At which pressure does the volume per atom of Mg2Sn (antifluorite) reach 24.3 Å³? We allow a tolerance of 0.1 Å³ and find the answer with SCAN calculations in VASP 6.6.1. Only the following settings are open to us for calculations: 0, 1.5, 3, 4.5 and 6 GPa. Any answer must come from one of these.

We begin at 6 GPa. This first run gives 23.1 Å³.

Let us use what we know from physics. The current value is too low, and pressure lowers the volume per atom. That points us toward 4.5 GPa, and the calculation gives 23.7 Å³.

A straight line through the last two runs reaches the target at about 3.0 GPa. The nearest setting available is 3 GPa, and it gives 24.3 Å³.

This is close enough to the target of 24.3 Å³, so the search ends after three runs.